At which biaxial strain in its plane does the band gap of Hf6TeSeS10 (single layer) reach 1.12 eV, within 0.02 eV? Calculations with PW91 in PySCF are used to find it. Structure relaxation was done separately, with PBE, before these calculations. Runs are possible at 0, +1, +2 and +3 % only.

At 0 %, the result is 0.79 eV. Too low at the extreme setting, so the next run moves inward. At +2 % the result is 1.01 eV. The last two results, joined by a straight line, reach the target at about +3.0 %. At +3 %, the nearest available setting, the result is 1.12 eV. This is within the tolerance, and the search ends after three runs.